### Screening crystals of space group P4mm for a chosen formation energy

The search covers 9 crystals of space group P4mm, with a formation energy of -0.2390 eV/atom, within 0.0400 eV/atom, as the aim. One candidate at a time is calculated with r2SCAN+D3(BJ) in the unnamed plane-wave code. The mean nearest-neighbour distance of each candidate, known from earlier calculations, is listed below.

| candidate | mean nearest-neighbour distance (Å) |
|---|---|
| Ti2CuRu | 2.56 |
| NbGaRhRu | 2.61 |
| CuSnO2 | 2.00 |
| Zn3Sn5O8 | 2.12 |
| Ti2CuAg | 2.66 |
| LiSc | 2.99 |
| LiTi2Ag | 2.73 |
| ZnCu2SnO4 | 1.98 |
| NbCuRhRu | 2.61 |

Earlier results for crystals of space group P4mm show that those with a larger mean nearest-neighbour distance mostly have a higher formation energy. The choice of candidate follows this rule.

Starting with CuSnO2, the result is -0.9024 eV/atom. This result is too low, so a crystal with a larger mean nearest-neighbour distance is taken next: Ti2CuRu, with a mean nearest-neighbour distance of 2.56 Å. It gives -0.2263 eV/atom. This crystal is therefore the one sought, found after two runs.